Using WC in SIESTA, we calculate the volume per atom of 16 crystals that contain sulfur one at a time until one comes to 18.96 Å³, within 0.40 Å³. For every candidate we already know the mean atomic mass, given in the following table.

| candidate | structure | mean atomic mass (u) |
|---|---|---|
| Cu2SnS3 | Cc | 57 |
| ZnCd3Se2S2 | Pm | 78 |
| InAgS2 | I4/mcm | 72 |
| Zn3Cd2SeS4 | R3m | 63 |
| Pb4Se3S | Pm-3m | 137 |
| MgPbS2 | P-4m2 | 74 |
| NiCu2SnS4 | I-42m | 54 |
| MgHgSi2S5O | P1 | 46 |
| AgGaS2 | R-3m | 60 |
| Cd4Se3S | P-43m | 90 |
| LiTiS2 | P-3m1 | 30 |
| Ca2Zn2S3O | Pmm2 | 40 |
| Zn3Cd2S5 | R3m | 58 |
| Zr2HfTiS8 | P-42m | 55 |
| PbSbS2Br | C2/m | 95 |
| LaS | rock salt | 85 |

Earlier results for crystals that contain sulfur show that those with a higher mean atomic mass mostly have a larger volume per atom, and we use this to guide the choice.

Our first choice is Cd4Se3S. Its volume per atom is 26.96 Å³. The result is above the target, so we pick a crystal with a lower mean atomic mass. Ca2Zn2S3O, at 40 u, gives 17.59 Å³. A linear estimate from the last two results places the target near a mean atomic mass of 47 u. The closest remaining candidate is MgHgSi2S5O, at 46 u, which gives 17.49 Å³. The result for MgHgSi2S5O moved away from the target, against the rule of thumb, so the mean atomic mass is not all that counts. We carry on with the search. To bring the result up, we choose Zr2HfTiS8, whose mean atomic mass is higher at 55 u. The calculation gives 19.50 Å³. Going by a linear estimate through the last two results, the target lies at a mean atomic mass near 53 u. Among the remaining crystals, NiCu2SnS4 is closest with 54 u, and it gives 18.73 Å³. This is the crystal we were looking for, and the search ends here.